Here we search 13 crystals that contain yttrium for one with a density of states near the Fermi level of 0.460 states/eV per atom, with a tolerance of 0.040 states/eV per atom. Each step is an LDA calculation in SIESTA for a single candidate. The geometry of each crystal comes from an earlier relaxation with r2SCAN, a separate method.

For every candidate, the mean atomic mass is already known. The table lists it.

```
candidate,structure,mean atomic mass (u)
Ca2YPC,P4/mmm,42
Y4HfN5,I4/m,60
YNbN2,P6_3/mmc,52
YZrN2,R-3m,52
YGe,Cmcm,81
Y6O,P-31m,78
Y4InAgHg2,R-3m,122
YCd2PC,P4mm,71
YNbCoAu,Amm2,109
YMg2PC,P4mm,36
YRh2Si2,I4/mmm,70
YGa3,Cu3Au type,75
Y2GeO4,I4/mmm,45
```

A useful pattern from earlier results: among crystals that contain yttrium, a higher mean atomic mass mostly comes with a higher density of states near the Fermi level. We will use this as a guide.

The first candidate is Ca2YPC, and its density of states near the Fermi level comes out as 0.159 states/eV per atom. The result is below the target. Following the rule of thumb, we move to a higher mean atomic mass and choose Y4HfN5 (60 u), which gives 0.140 states/eV per atom. With Y4HfN5, the search moved away from the target despite the rule of thumb. The mean atomic mass does not decide everything, and we continue. Since the value falls short, we look for a higher mean atomic mass. YGe has 81 u, and its result is 0.522 states/eV per atom. From a linear estimate through the last two points, the target lay near a mean atomic mass of 78 u. The nearest candidate left was Y6O, with 78 u. Its result was 1.458 states/eV per atom. The result for Y6O moved away from the target, against the rule of thumb. So the mean atomic mass is not all that counts, and we go on with the search. To bring the value down toward the target, we try YRh2Si2, with a lower mean atomic mass of 70 u. The result is 0.459 states/eV per atom. We are now close enough to the target of 0.460 states/eV per atom, and this crystal is the one we wanted.